A target band gap among crystals that contain silicon

Goal: among 10 crystals that contain silicon, one with a band gap of 1.27 eV, within 0.08 eV. The band gap is calculated per candidate with r2SCAN in the unnamed code. The mean atomic mass needs no new calculation. Its values for all candidates are:

```
candidate	structure	mean atomic mass (u)
SiSe2	rutile	62.01
SiGe	P6_3mc	50.36
TiSiO4	F-43m	23.32
ZrSi4C5	P3m1	26.36
TaSi3C4	P3m1	39.16
Si3Sn3N8	Cc	39.46
Ti3WSi2Ge2	Pmmm	66.11
GdSiO	R-3m	67.11
Si5Ge6Sn	P3m1	57.91
SiS2	rutile	30.74
```

Among crystals that contain silicon, a higher mean atomic mass has mostly gone with a smaller band gap in earlier results. The search uses this to choose candidates.

The first candidate is TaSi3C4. Its band gap comes out as 0.00 eV. The value is too low. TiSiO4, with a lower mean atomic mass of 23.32 u, comes next and gives 4.58 eV. Drawing a straight line through the last two results gives a mean atomic mass of about 34.77 u for the target. Next, then, is SiS2 (30.74 u), with 0.32 eV. A straight line through the last two results puts the target at a mean atomic mass of about 29.09 u. Of those left, ZrSi4C5 comes nearest (26.36 u), and it gives 1.26 eV. This crystal meets the target of 1.27 eV, and the search stops here.